TiMo (Cmmm): biaxial strain in the (001) plane for a specified in-plane stress

Task: find the biaxial strain in the (001) plane at which the in-plane stress of TiMo (Cmmm) reaches -3.04 GPa, within 0.40 GPa. Calculations with LDA in Quantum ESPRESSO answer this. Runs are possible only at -1.5, -0.75, +0.75 and +1.5 %.

At -1.5 %, the result is -3.97 GPa.

The value is too low. Since more stretching needs more tensile stress, the next run uses -0.75 %, which gives -2.04 GPa. Look at -1.5 % and -0.75 %. No other setting lies between them. The target of -3.04 GPa falls between their results. But both results miss the tolerance. So the search ends with -1.5 % as the closest, at -3.97 GPa. Drawing a straight line between the two results gives about -1.14 %.